At which biaxial strain in the (10-10) plane does the mean nearest-neighbour distance of SiC (P3m1) reach 1.8823 Å, within 0.0030 Å? Calculations with EDIP in LAMMPS answer this. Calculations can be done at -2.4, -1.2, 0, +1.2 and +2.4 % and at no other setting.

The first run, at 0 %, gives 1.8889 Å.

It is known that stretching a crystal usually moves its atoms apart. With the current value too high, the search continues at -1.2 %, which yields 1.8719 Å. The search ends without a setting within the tolerance. Between -1.2 % and 0 %, which are adjacent, the result crosses 1.8823 Å, and 0 % comes closest with 1.8889 Å. Interpolating linearly between them gives roughly -0.5 %.